This section determines the strain along [010] under uniaxial stress that brings the volume per atom of HfTa2NbO8 (Imm2) to 12.083 Å³, to within 0.009 Å³, using PBE as implemented in VASP. Calculations are available only at the settings -3, -2, -1 and 0 %.

The search begins at 0 %, where the result is 12.208 Å³.

It is established that stretching a crystal usually gives it more volume. Since the value so far is too high, the search moved to −2 %, where the calculation gave 12.079 Å³.

The result falls within the tolerance, which ends the search after two runs.